Calculations with PET-OMat-S+D3(BJ) in UPET determine which pressure brings the lattice parameter a of Ga7InSe7S (P3m1) to 3.675 Å, within 0.005 Å. The available settings are restricted to 0, 1.5, 3, 4.5 and 6 GPa.

A first calculation at 4.5 GPa gives 3.690 Å. With the result too high, the search turns to the side indicated by physics: pressure usually shortens the lattice parameters. Accordingly, 6 GPa is run next and returns 3.663 Å. Final state of the search: no setting within the tolerance. The results for the neighbouring settings 4.5 GPa and 6 GPa enclose 3.675 Å. Of the two, 6 GPa comes closest, at 3.663 Å. The straight-line estimate for reaching the target is about 5.3 GPa.